The target is a band gap of 2.5 eV, within 0.2 eV. There are 10 crystals of space group C2/m to choose from. Each is calculated in turn with r2SCAN in the unnamed code.

The following table lists the candidates with their mean atomic mass, known beforehand.

```
candidate  mean atomic mass (u)
Li2MnO3                    19.5
HgC2S2N2                   45.2
Bi                        209.0
RbAg3Se2                   94.5
K2MoO4                     34.0
P                          31.0
AlCl3                      33.3
Zn                         65.4
Li2PdO3                    28.0
MoTe2                     117.0
```

Among crystals of space group C2/m, a higher mean atomic mass mostly goes with a smaller band gap. This follows from earlier results and guides the search.

The search begins with Bi. Its band gap is 0.0 eV. This is too low, so the next candidate has a lower mean atomic mass: MoTe2, with 117.0 u. It gives 1.0 eV. Too low. A crystal with a lower mean atomic mass is next. Zn has 65.4 u and gives 0.0 eV. This goes against the rule of thumb. Zn moved the result away from the target, so other factors besides the mean atomic mass matter. The search continues. Since the value is too low, we move to a lower mean atomic mass. The candidate is Li2MnO3 (19.5 u), which gives 2.5 eV. This is the crystal we were looking for. No more candidates are needed.